## Tuning the in-plane stress of Nb3Pt (Pm-3n) through the biaxial strain in the (111) plane

Using UPET 0.3.1 at the PET-OMAD-S level, I search for the biaxial strain in the (111) plane that brings the in-plane stress of Nb3Pt (Pm-3n) to 4.0 GPa, with a tolerance of 0.8 GPa. For this question I was limited to -3, -1.5, +1.5 and +3 %.

A first calculation at -3 % results in -8.3 GPa. At this point my result was too low. It is known that more stretching needs more tensile stress, so the next setting I chose was +1.5 %, and it yielded 3.7 GPa. This is close enough to 4.0 GPa to meet the tolerance, and I stopped there.